### Matching the volume per atom of ZnCu (CsCl type) to a target through the biaxial strain in the (111) plane

Using the unnamed code and PBEsol, we sought the biaxial strain in the (111) plane at which the volume per atom of ZnCu (CsCl type) comes to 12.16 Å³, with a tolerance of 0.04 Å³. No setting other than -2, -1, 0, +1 and +2 % can be run.

The run at −2 % comes first and gives 11.96 Å³. −1 % is run next, because the value is too low and stretching a crystal usually gives it more volume. It gives 12.13 Å³. This lies close enough to the target of 12.16 Å³, and the search is complete after two runs.